# Search over pressure for a set lattice parameter a in Sr2TiPbO6 (P4/mmm)

Question: which pressure brings the lattice parameter a of Sr2TiPbO6 (P4/mmm) to 5.641 Å, within 0.004 Å? Method: PBEsol in GPAW 26.7.0. Runs are available only at 0, 2.5, 5 and 7.5 GPa.

The search starts at 0 GPa. The result there is 5.722 Å. The value so far is too high. It is known that pressure usually shortens the lattice parameters. The next setting is therefore 5 GPa. It gives 5.666 Å.

By a straight line through the last two results, the target lies at about 7.2 GPa. 7.5 GPa is the nearest setting that can be used. It gives 5.641 Å. That is within the allowed distance from 5.641 Å. The search is complete.

The complete set of runs is tabulated here in sequence.

```
pressure (GPa)  a (Å)
0               5.722
5               5.666
7.5             5.641
```